Share of Y replaced by Lu required for a specified transverse speed of sound in NaYS2 (R-3m)

For NaYS2 (R-3m), the share of Y replaced by Lu is varied until the transverse speed of sound equals 2.73 km/s within 0.03 km/s. Each run is a PBEsol calculation in VASP. Only the settings 0, 33.3, 66.7 and 100 % can be run.

A first calculation at 0 % returns 3.10 km/s. The extreme setting used first gave a value above the target, so the search continues on one side only, with 33.3 %. The result is 2.90 km/s. From a straight line through the two latest results, the target falls at roughly 62 %. The closest available setting is 66.7 %. It yields 2.73 km/s. The result meets the target of 2.73 km/s within tolerance. The search ends after three runs.